Search for a target effective hole mass among crystals that contain scandium

Calculations with PBE in ABINIT, made for one candidate at a time, are used to identify which of 10 crystals that contain scandium has an effective hole mass of 2.33 mₑ, within 0.07 mₑ.

For each candidate, the minimum direct gap is known from earlier calculations and is given here.

| candidate | structure | minimum direct gap (eV) |
|---|---|---|
| ScNbO4 | Cmmm | 2.22 |
| ScVSi2O8 | I-4m2 | 1.11 |
| BaSc2Si2 | P4mm | 0.73 |
| Sc2AlGaN4 | Cm | 1.54 |
| ScSnSe2I | I-4m2 | 0.71 |
| Sc5Al3N8 | Pm | 0.49 |
| ScAlGaInN4 | Cm | 2.00 |
| ScTiTaO6 | P4_2nm | 2.45 |
| ScGa2InO6 | P-3m1 | 2.13 |
| Y3Sc4GaN8 | Pm | 0.39 |

Previous results show a trend within crystals that contain scandium: a larger minimum direct gap mostly goes with a larger effective hole mass. The search uses this to choose. Calculation begins with ScSnSe2I, which gives 0.33 mₑ. A larger minimum direct gap is needed after this low result, and ScTiTaO6, at 2.45 eV, is calculated next, giving 2.34 mₑ. The result matches the target of 2.33 mₑ within the tolerance, so this is the crystal that was looked for.